**Using strain along [0001] under uniaxial stress to steer Nb3Co7Mo3 (R3m) toward a chosen uniaxial stress**

This search concerns Nb3Co7Mo3 (R3m): which strain along [0001] under uniaxial stress gives a uniaxial stress of −3.07 GPa, within 0.50 GPa? Each run is a MACE-MPA-0 calculation in MACE 0.3.16. Only the settings -2, -1, +1 and +2 % are available, so the search is limited to these values.

First setting: −2 %. Result: −5.60 GPa. Because more stretching needs more tensile stress and the current value is too low, the next setting to try is −1 %. This yields −2.73 GPa. The value lies within the tolerance of the target, so no further runs are needed. Interpolation between the runs puts the exact value of −3.07 GPa at roughly −1.12 %.